At what pressure does the band gap of AuBr (I4_1/amd) reach 1.8 eV, to within 0.1 eV? We answer this with calculations using PBE in ABINIT. The calculations can be carried out only at the following settings: 0, 2, 4 and 6 GPa.

At 0 GPa the calculation gives 2.0 eV. The opening run, at an extreme setting, gave too high a value. That leaves settings on a single side. Next is 4 GPa, with a result of 1.3 eV. From a linear estimate, about 1.1 GPa should hit the target. The closest available setting is 2 GPa, and its result is 1.7 eV. This meets the target of 1.8 eV within the tolerance, and the search ends after three runs.